We want a crystal among 11 crystals that contain silver whose density is 9.334 g/cm³ to within 0.200 g/cm³. Each candidate is calculated separately with PBEsol in SIESTA 5.4.2.

The mean atomic mass of each candidate is known in advance and given below.

```
candidate             mean atomic mass (u)
AgBiO3 (R-3)                          73.0
Ag3Pd3Sn2 (R3m)                      110.0
ScAgSe2 (P2_12_12_1)                  77.7
In2NiCuAgPd3 (Pm)                     97.4
AgAu2Sn (Cmcm)                       155.1
Na5Ag3Se4 (P-43m)                     62.9
SrAg4Au (P-6m2)                      119.3
LuAgSe2 (P2_12_12_1)                 110.2
MgAg2SnSe4 (C2/m)                     84.3
SrAgBi (P6_3/mmc)                    134.8
AgSe3 (Im-3m)                         86.2
```

Earlier calculations on crystals that contain silver show mean atomic masses and densities rising mostly together: a higher mean atomic mass tends to come with a higher density. The search relies on this.

The first candidate is Na5Ag3Se4, with a density of 4.535 g/cm³. To raise the value, the next choice has a higher mean atomic mass: SrAg4Au, with 119.3 u, giving 9.453 g/cm³. This crystal is the match, and the search concludes.